Lattice parameter c of SiSn2C (R3m) as a function of pressure

I wanted to know at which pressure the lattice parameter c of SiSn2C (R3m) reaches 21.020 Å, within 0.030 Å. I answered this with calculations using rev-vdW-DF2 in Quantum ESPRESSO. I can only run the calculation at the following settings: 0, 2, 4 and 6 GPa.

The first run, at 4 GPa, gives 21.092 Å.

The current value is too high. From physics, pressure usually shortens the lattice parameters. The next setting is therefore 6 GPa, and there the value is 20.947 Å. The target of 21.020 Å lies between the results for 4 GPa and 6 GPa, two neighbouring settings, but neither result is within the tolerance. The closer of the two is 4 GPa, with 21.092 Å. A straight line between the two results reaches 21.020 Å at about 5.0 GPa.